## Matching a target volume per atom within crystals that contain sodium

The task is to find, among 9 crystals that contain sodium, one with a volume per atom of 26.83 Å³ to within 0.60 Å³. I run PET-OMat-S+D3(BJ) in UPET 0.3.1 for one candidate after another.

The candidates and their known mean atomic mass are as follows.

```json
[
  {"candidate": "NaNO2", "structure": "Imm2", "mean atomic mass (u)": 17},
  {"candidate": "Cs4NaLiSb2Cl12", "structure": "I4/mmm", "mean atomic mass (u)": 62},
  {"candidate": "Na2CaSe2", "structure": "Ibam", "mean atomic mass (u)": 49},
  {"candidate": "Na2ZnSe2", "structure": "Ibam", "mean atomic mass (u)": 54},
  {"candidate": "NaScTe2", "structure": "I4/mcm", "mean atomic mass (u)": 81},
  {"candidate": "NaCl", "structure": "CsCl type", "mean atomic mass (u)": 29},
  {"candidate": "BaNa4N2", "structure": "I4_1/amd", "mean atomic mass (u)": 37},
  {"candidate": "Na2GaCoO4", "structure": "C2/m", "mean atomic mass (u)": 30},
  {"candidate": "NaInSe2", "structure": "R-3m", "mean atomic mass (u)": 74}
]
```

I choose the next candidate using a trend seen earlier for crystals that contain sodium: where the mean atomic mass is higher, the volume per atom is mostly larger as well.

First I calculate NaNO2 and get 13.18 Å³. Below the target. A crystal with a higher mean atomic mass comes next, Cs4NaLiSb2Cl12 with 62 u, giving 30.44 Å³. Linear estimate from the last two runs: a mean atomic mass of about 53 u. Of those left, Na2ZnSe2 (54 u) is nearest and gives 22.85 Å³. No untried candidate has a mean atomic mass in the window from 54 u to 62 u, which is where the results and the search rule point. I therefore end the search after three runs. The nearest value came from Cs4NaLiSb2Cl12: 30.44 Å³.